Which of 11 crystals that contain germanium has a volume per atom of 21.687 Å³, within 0.080 Å³? The candidates were calculated one at a time with Tersoff in LAMMPS 22 Jul 2025 to answer this.

The candidates are listed below together with their mean atomic mass, known in advance.

| candidate | structure | mean atomic mass (u) |
|---|---|---|
| SiGe2 | Pmn2_1 | 57.8 |
| Si3Ge5 | P1 | 55.9 |
| SiGe | Pmma | 50.4 |
| Si7Ge9 | Pm | 53.1 |
| SiGe | P1 | 50.4 |
| Si5Ge3 | Cmm2 | 44.8 |
| Si13Ge | R3m | 31.3 |
| SiGe3 | P-3m1 | 61.5 |
| SiGe7 | Cm | 67.1 |
| SiGe3 | R-3m | 61.5 |
| Si5Ge9 | R3m | 56.7 |

The choice of candidates was guided by a trend seen earlier for crystals that contain germanium: where the mean atomic mass is higher, the volume per atom is mostly larger as well.

The first calculation, for Si13Ge, gives a volume per atom of 20.206 Å³. As the result falls short of the target, Si5Ge3, with a higher mean atomic mass of 44.8 u, is calculated next and gives 20.955 Å³. Drawing a straight line through the last two points gives a mean atomic mass of roughly 58.0 u for the target, and the nearest remaining candidate, SiGe2 (57.8 u), yields 21.711 Å³. That matches 21.687 Å³ within the tolerance, so this crystal is the one being looked for.